The search covers 15 crystals that contain antimony and seeks an elastic constant C33 of 164.48 GPa, within 6.00 GPa. The elastic constant C33 of each candidate is calculated separately with PET-OMAD-S in UPET. Earlier calculations give the mean nearest-neighbour distance of each candidate, listed in the following table.

```
candidate          mean nearest-neighbour distance (Å)
NaPt4Sb2 (R-3m)                                  2.695
In3Au2Sb (R3m)                                   2.837
Li7SbO6 (R3)                                     1.918
AlBSb2 (R3m)                                     2.377
In7Sb5As2 (R3m)                                  2.746
In5Sb4As (R3m)                                   2.764
In2SbP (R-3m)                                    2.810
TlSbTe2 (R-3m)                                   3.131
AlGaSbP (R3m)                                    2.432
CoSb (NiAs type)                                 2.555
In4Sb2AsP (R3m)                                  2.664
Ga2In5SbAs6 (R3m)                                2.580
AlGa2Sb3 (I-4m2)                                 2.650
AlB2SbP2 (I-4m2)                                 2.123
In8Sb4AsP3 (P3m1)                                2.633
```

Within crystals that contain antimony, earlier results link a larger mean nearest-neighbour distance to a smaller value of elastic constant C33 in most cases. The candidates are chosen accordingly.

1. First, In8Sb4AsP3 is calculated, giving an elastic constant C33 of 99.35 GPa.
2. Because the result is too low, AlGaSbP is calculated next. Its mean nearest-neighbour distance of 2.432 Å is smaller, and it yields 120.11 GPa.
3. The last two results, joined by a straight line, point to a mean nearest-neighbour distance of about 2.002 Å. Li7SbO6, with 1.918 Å, is the closest remaining candidate and gives 165.09 GPa.

With this result the search for a crystal matching 164.48 GPa is complete.